The aim is to find the strain along [0001] under uniaxial stress at which LaGaO3 (R-3c) has a band gap of 3.332 eV, within 0.004 eV. The band gap is calculated with PBE in the unnamed code. Calculations are available only at -0.75, 0, +0.75 and +1.5 %.

We start at 0 %, which gives 3.358 eV.

Being above the target, this result alone does not show which way to move. A run at +0.75 % gives 3.331 eV. The target value 3.332 eV is reached within the tolerance, which ends the search.